## Which of the point defects in crystals that contain phosphorus has the wanted change in volume per atom

We seek, among 11 point defects in crystals that contain phosphorus, a crystal whose change in volume per atom is -0.53 %, to within 0.10 %. Candidates are calculated one after another with LDA in SIESTA. The distance to the site's neighbours of each candidate has been calculated before. The table that follows reports these results.

| candidate | crystal structure | defect | mean distance to neighbours (Å) |
|---|---|---|---|
| Al3SbAsP | P3m1 | 8.33% Si | 2.48 |
| AlIn5P6 | Pm | Hg-doped, cell of 24 atoms | 2.50 |
| GaIn2BiP2 | P3m1 | 25% Se, −1% biaxial strain in the (0001) plane | 2.68 |
| GaIn3SbP3 | Pmm2 | 16.7% Sn | 2.72 |
| In4PN3 | Pmm2 | 12.5% Hg | 2.29 |
| Ga5As4P | R3m | 6.25% Bi | 2.60 |
| Ga3In4AsP6 | Cm | 12.5% Pb | 2.68 |
| GaTlAsP | Pmm2 | 25% C, −0.75% biaxial strain in the (001) plane | 2.17 |
| Ca2Sc2P2C | P-6m2 | 25% Ge | 2.97 |
| CdP2 | Pna2_1 | In-doped, cell of 24 atoms | 2.57 |
| InP | zinc blende | Re-doped, cell of 32 atoms | 2.28 |

The choice is guided by a trend seen in earlier results for point defects in crystals that contain phosphorus. In these, the change in volume per atom is mostly larger where the distance to the site's neighbours is larger.

A first calculation for GaIn3SbP3 with 16.7% Sn gives a change in volume per atom of 0.77 %. Since the value is too high, the next candidate should have a smaller distance to the site's neighbours. For In-doped CdP2 (2.57 Å), the result is 0.77 %. The value lies above the target. A smaller distance to the site's neighbours is called for, and Al3SbAsP with 8.33% Si, at 2.48 Å, gives -0.54 %. The tolerance is satisfied. The search ends with this crystal.